The refractive index at 193 nm of GaCuSe2 (I-42d) is to be brought to 2.488, within 0.010, by choosing the biaxial strain in the (110) plane. Calculations use HSE06 in VASP. Only the settings -1.6, -0.8, 0, +0.8 and +1.6 % are available for calculation.

At 0 %, the first run yields 2.460.
The value is too low. The direction is not yet known, so a further run is made at +1.6 %. It yields 2.381.
A linear estimate from the last two runs places the target near −0.57 %. The run at −0.8 %, the nearest available setting, gives 2.514.
The search stops at the neighbouring settings −0.8 % and 0 %. The target of 2.488 lies between the two results. Neither of them is within the tolerance. We report −0.8 % as the closest, with 2.514. A straight-line estimate between the two gives about −0.41 %.